LiAgSe (P4/nmm): finding the biaxial strain in the (001) plane that gives a target band gap

The aim was a band gap of 1.627 eV for LiAgSe (P4/nmm), within 0.004 eV, by varying the biaxial strain in the (001) plane. Calculations used PBE0 in VASP 6.6.1. All structures were first relaxed with PBEsol. Only -2, -1, 0, +1 and +2 % are available as settings for the runs.

The first run, at 0 %, gives 1.668 eV. Too high. The next run, at +2 %, shows which way to go: it gives 1.833 eV. The step was in the wrong direction. A run at -1 %, on the other side, gives 1.640 eV. The step was in the right direction but too short. A run at -2 % gives 1.629 eV. This lies within the tolerance, which ends the search after four runs.